**Searching point defects in crystals that contain indium for a target change in volume per atom**

The goal is a crystal with a change in volume per atom of 2.2 %, within 0.1 %. The candidates are 12 point defects in crystals that contain indium. We compute them one after another with GFN1-xTB in tblite.

The table gives the distance to the site's neighbours of the candidates, taken from earlier calculations.

| candidate | crystal structure | defect | mean distance to neighbours (Å) |
|---|---|---|---|
| Al2In3AsP4 | Cm | Hg-doped, cell of 30 atoms | 2.61 |
| In4As3P | Pmm2 | 8.33% Te | 2.86 |
| In4AsP3 | Cm | Sn-doped, cell of 32 atoms | 2.56 |
| In5As2P3 | Imm2 | Sn-doped, cell of 30 atoms | 2.56 |
| Ga5InBAs7 | R3m | 20% Be | 2.30 |
| In6As5P | C222 | Sn-doped, cell of 24 atoms | 2.78 |
| Al2Ga2InAs5 | R3m | 25% Si | 2.37 |
| GaInP2 | Pmn2_1 | Hg-doped, cell of 32 atoms | 2.59 |
| AlInP2 | R3m | Zn-doped, cell of 52 atoms | 2.53 |
| In3As2P | P3m1 | S-doped, cell of 24 atoms | 2.61 |
| AlGaInP3 | P3m1 | Hg-doped, cell of 24 atoms | 2.61 |
| In6AsP5 | C222 | Zn-doped, cell of 24 atoms | 2.52 |

The choice of candidates follows a trend in earlier results for point defects in crystals that contain indium. There, a larger distance to the site's neighbours mostly comes with a larger change in volume per atom.

The first candidate is S-doped In3As2P. Its change in volume per atom comes out as -0.4 %.

The result is too low. We therefore pick a crystal with a larger distance to the site's neighbours: Sn-doped In6As5P, at 2.78 Å. It gives 1.3 %.

Since the value is below the target, we try In4As3P with 8.33% Te, with a larger distance to the site's neighbours of 2.86 Å. This gives 2.2 %.

This lies within the tolerance, so this crystal is the one looked for.